This section concerns the biaxial strain in the (010) plane needed for the minimum direct gap of MgCd3Te4 (Cm) to reach 1.638 eV, within a tolerance of 0.010 eV. I ran HSE06@PBE calculations in GPAW at successive settings. All calculations start from structures that I relaxed previously with PBEsol. Calculations can be carried out only at the following settings: -1.2, 0, +1.2 and +2.4 %.

The initial calculation at 0 % resulted in 1.880 eV.

The result is too high, but one point cannot show the direction of change, so I added a run at +2.4 %. This gave 1.631 eV. The result agrees with the target within the tolerance, and the search was complete after two runs.